The question is at which biaxial strain in the (0001) plane the density of Co2Pd (CdI2 type) reaches 10.871 g/cm³, within 0.020 g/cm³. Calculations with LDA in VASP 6.6.1 answer it. The available runs are limited to -1.5, -0.75, 0, +0.75 and +1.5 %.

The first setting is 0 %. It gives 10.653 g/cm³. The next run uses -0.75 % and gives 10.760 g/cm³. This choice follows from the last result, which was too low, and from the fact that stretching a crystal usually lowers its density. By a linear estimate from the last two runs, the target lies at about -1.53 %. The next run is at -1.5 %, the closest setting. It gives 10.869 g/cm³. With this, the target is reached. Three runs were needed in total.